This search looks for the pressure that brings the mean nearest-neighbour distance of InAgSO (P3m1) to 2.2925 Å, with a tolerance of 0.0020 Å, using PET-OMat-S calculations run in UPET 0.3.1. We were able to run the calculations at 0, 1, 2 and 4 GPa, and at no other settings.

At 0 GPa, the starting point, the result is 2.3358 Å.

Because pressure usually brings the atoms closer together, a result that is too high tells us which side of the range to try next. We therefore choose 2 GPa and obtain 2.3120 Å.

From a straight line through the latest two values, the target falls at roughly 3.6 GPa. Running the nearest setting, 4 GPa, gives 2.2920 Å.

This is within the tolerance, and the search ends with three runs in total.